So, for In5As4P (Imm2), we're looking for the biaxial strain in the (100) plane where the volume per atom comes out at 28.8 Å³, within 0.1 Å³. Each run is an r2SCAN calculation in VASP 6.6.1. Here the choice is fixed in advance: a run is possible at 0, +0.75, +1.5 and +2.25 % and at no other setting.

First we try 0 %, which gives 27.9 Å³. So far the result is too low. We know that stretching a crystal usually gives it more volume. That points us to +0.75 %, which comes out at 28.2 Å³. From a linear estimate based on the last two runs, the target should be near +2.25 %, so the next run is at +2.25 %, the nearest available, giving 28.8 Å³. This one meets the target, since +2.25 % gives 28.8 Å³, and we needed three runs to get there.